## Exercise: tuning the ionisation energy of SnSe2 (CdI2 type) through the number of layers

Our target is an ionisation energy of 6.17 eV for SnSe2 (CdI2 type), with a tolerance of 0.01 eV. The quantity to vary is the number of layers. Calculations are done with LDA in GPAW. The geometries used here come from an earlier relaxation with PBE+D3(BJ). Runs are possible only at the settings 1, 2, 3 and 5 layers.

Step 1: run at 3 layers. The value is 6.12 eV. The result is below the target. To learn which way the value moves, we run at 5 layers. This gives 6.03 eV.

The last step went the wrong way. We therefore try 2 layers, on the other side. This gives 6.14 eV. We are closer, but still short of the target. We push on to 1 layer and get 6.17 eV. The value matches the target within the tolerance. The search is complete after four runs.

The next table summarizes the runs described so far. They are listed in the order in which they were carried out.

| layers | ionisation energy (eV) |
|---|---|
| 3 | 6.12 |
| 5 | 6.03 |
| 2 | 6.14 |
| 1 | 6.17 |